Finding the biaxial strain in the (001) plane at which HgCdSe2 (Cm) reached a chosen in-plane stress

The question was at which biaxial strain in the (001) plane HgCdSe2 (Cm) would have an in-plane stress of -0.912 GPa, to within 0.090 GPa. Calculations with PBEsol in the unnamed plane-wave code were used to answer it. Runs were possible only at the settings -1.5, -0.75, +0.75 and +1.5 %, so the calculations were limited to these values.

At +1.5 %, the first calculation gave 0.840 GPa. At this point the value was too high. From physics, more stretching needs more tensile stress. Following this, +0.75 % was run next and gave 0.416 GPa.

From a straight line through the two most recent runs, the target lay at about -1.60 %. The next run was made at -1.5 %, the nearest available setting, and gave -0.888 GPa. Since this lay within the tolerance, no further runs were needed, and three runs had been made in total.